# Setting the volume per atom of WMo3Te5Se3 (Pm) by biaxial strain in the (001) plane

The task is to determine the biaxial strain in the (001) plane that brings the volume per atom of WMo3Te5Se3 (Pm) to 22.531 Å³ within 0.050 Å³. All runs use PBE+D3(BJ) in VASP 6.6.1. Calculations can be carried out for -3, -1.5, 0, +1.5 and +3 % only, and at no other setting.

The first run, at 0 %, gives 22.667 Å³.

The current value is too high. Since stretching a crystal usually gives it more volume, the next run uses −1.5 %. It gives 22.412 Å³. The results for the adjacent settings −1.5 % and 0 % enclose 22.531 Å³, yet each lies outside the tolerance. The closest result belongs to −1.5 % and amounts to 22.412 Å³. Joining the two results by a straight line gives an estimate of about −0.8 % for the target.